Calculations with revTPSS in VASP 6.6.1, done one candidate at a time, were used to find which of 15 crystals of space group P3m1 has a mean nearest-neighbour distance of 2.3849 Å, within 0.0200 Å.

Mean atomic mass is available for all candidates beforehand:

```
candidate   mean atomic mass (u)
TiNbMoN3                      46
TaVC                          81
Si3PbC4                       42
In3P2N                        70
Si5Ge                         36
Ga2SbP                        73
TaWMoAs3                     114
SiSn                          73
LaLuO3                        72
Ga2AsN                        57
Si5Sn                         43
GaInSb2                      107
ZrTiVN3                       39
Al5NiCuPt2                    72
ScGaN2                        36
```

For crystals of space group P3m1, previous results show a trend: higher mean atomic mass, mostly larger mean nearest-neighbour distance. The choice of candidates follows it.

The calculated mean nearest-neighbour distance of ZrTiVN3, the first candidate, is 2.1351 Å. That is below target. Next is In3P2N, with a higher mean atomic mass of 70 u. Result: 2.3701 Å. This crystal meets the target within the tolerance. Total: two runs.